### Mean nearest-neighbour distance across crystals of three elements: a targeted search

Target: a mean nearest-neighbour distance of 2.674 Å ± 0.020 Å. Candidates: 9 crystals of three elements. Method: MACE-MPA-0, MACE, one candidate per run.

The mean atomic mass of each candidate is already known and is listed below.

```
candidate  structure  mean atomic mass (u)
BaCu2O2     I4_1/amd                  59.3
Ti3TaSi8        C222                  45.8
Sc2ZnS4       spinel                  40.5
Hg7Se5S2         R3m                 133.1
Ta2Co3Ag        R-3m                 107.8
Zn3HgO4         P3m1                  57.6
MgFeCo2       P4/mmm                  49.5
Zr2AlN      P6_3/mmc                  55.9
Ge2SiN4           Pm                  32.8
```

Among crystals of three elements, earlier calculations indicate that a higher mean atomic mass usually goes with a larger mean nearest-neighbour distance, and the search is guided accordingly. First to be calculated is Ge2SiN4, with 1.795 Å. The result falls short of the target. The next candidate therefore has a higher mean atomic mass: Hg7Se5S2 (133.1 u), which gives 2.670 Å. The result matches the target of 2.674 Å, so this crystal is the one looked for, found after two runs.